Candidates are drawn from 8 crystals that contain chromium, and for each in turn the maximum zone-centre phonon frequency without LO shift is calculated with r2SCAN+rVV10 in the unnamed plane-wave code. The aim is a value of 366.03 cm⁻¹, within 10.00 cm⁻¹.

Earlier calculations give the mean nearest-neighbour distance of every candidate, as set out in the following table.

| candidate | structure | mean nearest-neighbour distance (Å) |
|---|---|---|
| CrBr2 | C2/m | 2.54 |
| CrCl3 | R-3 | 2.34 |
| CrMoS4 | P-6m2 | 2.34 |
| CrF2 | P2_1/c | 1.97 |
| CrBr3 | R-3 | 2.50 |
| CrSBr | Pmmn | 2.43 |
| CrMoSO5 | Pm | 1.71 |
| CrI3 | R-3 | 2.73 |

For crystals that contain chromium, earlier calculations indicate that the maximum zone-centre phonon frequency without LO shift is mostly lower where the mean nearest-neighbour distance is larger. The selection of candidates follows this trend.

The first candidate is CrMoSO5, with a maximum zone-centre phonon frequency without LO shift of 1040.26 cm⁻¹. With the result above the target, CrBr2 follows, having a mean nearest-neighbour distance of 2.54 Å, which is larger. Its result is 271.69 cm⁻¹. Linear estimation from the last two results points to a mean nearest-neighbour distance near 2.44 Å. CrSBr, whose mean nearest-neighbour distance is 2.43 Å, is the closest left, and it gives 361.20 cm⁻¹. This crystal meets the target within the tolerance and is the one sought, found after three runs.